Screen of crystals that contain zirconium by volume per atom

Among 15 crystals that contain zirconium, one with a volume per atom within 0.500 Å³ of 12.578 Å³ is sought. Calculations with r2SCAN+rVV10 in VASP 6.6.1 are run for one candidate at a time. For each candidate, the table gives the mean atomic mass, which is known beforehand.

| candidate | mean atomic mass (u) |
|---|---|
| ZrZn3 (Cu3Au type) | 71.8 |
| ZrZnAg2 (Heusler) | 93.1 |
| ZrPtSe4 (P-3m1) | 100.4 |
| ZrSnSe4 (C2/m) | 87.6 |
| MgZrN2 (R-3m) | 35.9 |
| ZrCrN2 (P-6m2) | 42.8 |
| ZrSi3Ge2C2 (P3m1) | 43.1 |
| ZrGeO3 (I4/m) | 42.4 |
| ZrTiO4 (I-4m2) | 33.8 |
| ZrMo2 (cubic Laves) | 94.4 |
| ZrAl3 (I4/mmm) | 43.0 |
| Zr3HfS8 (P-4m2) | 59.1 |
| Zr2Sn2SeS7 (P3m1) | 60.3 |
| Zr3N2 (R3m) | 60.3 |
| ZrNi3 (Cu3Au type) | 66.8 |

The choice of candidates follows a pattern seen in earlier results for crystals that contain zirconium: a higher mean atomic mass mostly comes with a larger volume per atom.

For ZrMo2, the first candidate, the result is 18.182 Å³.

That is too high, so a crystal with a lower mean atomic mass comes next: ZrNi3, with 66.8 u. It gives 12.745 Å³.

With this result, the search has found its crystal.